The search covers 12 crystals that contain lutetium for a minimum direct gap of 3.11 eV, within 0.20 eV. Each candidate is run separately with mBJ in VASP 6.6.1. All crystal structures had been relaxed with another method, r2SCAN, before these runs. Each candidate's mean atomic mass is known beforehand and listed below.

```
candidate,mean atomic mass (u)
LuYSi2O7 (C2/c),39.3
LuHfAlO5 (Amm2),57.6
LaLuAl2O6 (P2_1/c),46.4
LuScSi2O7 (C2),35.3
LuYTa2O8 (C2),62.8
Cs2LiLuCl6 (R-3m),66.0
Lu2YSc3O9 (P3m1),47.8
La2Lu2N3F3 (Pm),72.7
LuYScAlO6 (R3),43.2
LaLu5Al2O12 (Cm),63.0
LuYTaNbO8 (P2),55.5
Lu4Cu4Se7S (Imm2),96.2
```

Among crystals that contain lutetium, those whose mean atomic mass is higher have mostly shown a smaller minimum direct gap in earlier results. The search uses this as a guide. First candidate: LuYTa2O8, with a minimum direct gap of 5.44 eV. This is too high. The next candidate should have a higher mean atomic mass. Lu4Cu4Se7S, at 96.2 u, gives 1.98 eV. To go up, the next choice is La2Lu2N3F3, whose mean atomic mass of 72.7 u is lower. It gives 2.98 eV. That matches the target of 3.11 eV, so this is the crystal sought, found after three runs.